**Which of the crystals that contain bismuth has the wanted transverse speed of sound**

The task is to find, among 13 crystals that contain bismuth, a crystal whose transverse speed of sound is 1.87 km/s within 0.04 km/s. Calculations with PBEsol in VASP treat one candidate after another.

The table lists the mean nearest-neighbour distance of every candidate, taken from earlier calculations.

\begin{tabular}{lr}
\hline
candidate & mean nearest-neighbour distance (Å) \\
\hline
BiSbTe2S (Pm) & 2.83 \\
GaInBiAs (Pmm2) & 2.61 \\
LuBi2IO4 (P4/mmm) & 2.41 \\
Ga2In2Bi3As (Pmm2) & 2.70 \\
LiBiF6 (R-3) & 2.02 \\
In3BiO6 (R3) & 2.16 \\
Ni2BiAs (P-6m2) & 2.46 \\
TlBiS2 (R-3m) & 2.90 \\
Al3GaBiAs3 (R3m) & 2.49 \\
NaTi2BiO6 (P4mm) & 1.96 \\
TlBiO3 (cubic perovskite) & 2.30 \\
BiPO4 (I4\_1/a) & 1.70 \\
AlGaBiAs (I2\_12\_12\_1) & 2.54 \\
\hline
\end{tabular}

Previous work on crystals that contain bismuth shows that their mean nearest-neighbour distances and transverse speeds of sound mostly move in opposite directions, which guides the selection. For TlBiO3, calculated first, the result is 2.38 km/s. The result is above the target. We turn to BiSbTe2S, whose mean nearest-neighbour distance is larger at 2.83 Å, and obtain 1.62 km/s. Based on a straight line through the last two values, the target lies at a mean nearest-neighbour distance of approximately 2.66 Å. The closest candidate not yet calculated is Ga2In2Bi3As, at 2.70 Å, and its result is 1.61 km/s. The calculation for Ga2In2Bi3As moved away from the target. The mean nearest-neighbour distance is therefore not the only guide, but the search goes on. To raise the result, we choose Ni2BiAs, whose mean nearest-neighbour distance of 2.46 Å is smaller. The calculation gives 1.85 km/s. With a value this close to the target of 1.87 km/s, this crystal is the answer, found after four runs.